This search covers 14 crystals that contain lanthanum. We seek an elastic constant C12 of 106.1 GPa within 4.0 GPa. Each candidate is calculated in turn with PBEsol in the unnamed plane-wave code.

Earlier calculations provide the following values of formation energy.

| candidate | structure | formation energy (eV/atom) |
|---|---|---|
| NaLaTi2O6 | P4/mmm | −3.13 |
| Ba2LaRuO6 | R-3 | −2.46 |
| Ca3La3CdPb | R-3m | −0.22 |
| LaScP | I4/mmm | −1.09 |
| La2Mg17 | R-3m | −0.07 |
| Ca2LaRuO6 | R-3 | −2.43 |
| LaCrSbO | P4/nmm | −1.56 |
| LaFe2As2 | I4/mmm | −0.74 |
| CaLa2SiO6 | R-3 | −3.24 |
| LaTe | rock salt | −1.60 |
| LaCdGe | P6_3mc | −0.58 |
| Sr2LaRuO6 | R-3 | −2.43 |
| La2Se3 | P-3m1 | −1.95 |
| La6InAg | P-6m2 | −0.17 |

The choice follows a trend from earlier results for crystals that contain lanthanum: where the formation energy is higher, the elastic constant C12 is mostly lower.

We start with La6InAg. It gives 35.0 GPa.

Since the value is too low, we try La2Se3. Its formation energy of −1.95 eV/atom is lower. The result is 54.8 GPa.

Since this is too low, a crystal with a lower formation energy is taken next: CaLa2SiO6, with a formation energy of −3.24 eV/atom, which gives 106.6 GPa.

This crystal matches the target of 106.1 GPa. No further candidates are needed.